The question: which of 10 crystals that contain sulfur has an effective hole mass of 0.521 mₑ, within 0.020 mₑ? The effective hole mass is calculated with PBE in FLEUR, for one candidate at a time. Structural relaxation was done first, with PBE+D3(BJ), not with the method used for the values here.

We start from known values. Earlier calculations give the minimum direct gap listed here for each candidate.

| candidate | minimum direct gap (eV) |
|---|---|
| WS2 (P6_3/mmc) | 1.838 |
| ZrHf3Se2S6 (Pm) | 0.651 |
| ZrPtS4 (P2/m) | 0.825 |
| MoS2 (P6_3/mmc) | 1.703 |
| Sb2Te2S (R3m) | 0.465 |
| In2SeS (P-3m1) | 0.562 |
| HfPtS4 (P2/m) | 0.907 |
| HfS2 (CdI2 type) | 1.784 |
| Al2SeS (P-6m2) | 2.334 |
| MoSeS (P6_3mc) | 1.596 |

Earlier work on crystals that contain sulfur helps here. In those crystals, the effective hole mass mostly rises as the minimum direct gap rises. So we pick candidates accordingly. Our first choice is In2SeS. The calculation gives 0.187 mₑ. The value falls short. We choose MoSeS next, since its minimum direct gap, 1.596 eV, is larger. It gives 0.788 mₑ. Too high. The next candidate should have a smaller minimum direct gap. We take ZrHf3Se2S6 (0.651 eV), which gives 0.398 mₑ. Drawing a straight line through the last two results suggests a minimum direct gap of about 0.949 eV. Next is HfPtS4, which comes nearest with 0.907 eV. It returns 0.574 mₑ. A straight line through the last two results puts the target at a minimum direct gap of about 0.830 eV. Of the candidates left, ZrPtS4 comes nearest, at 0.825 eV, and it gave 0.531 mₑ. That matches 0.521 mₑ. The search ends after five runs.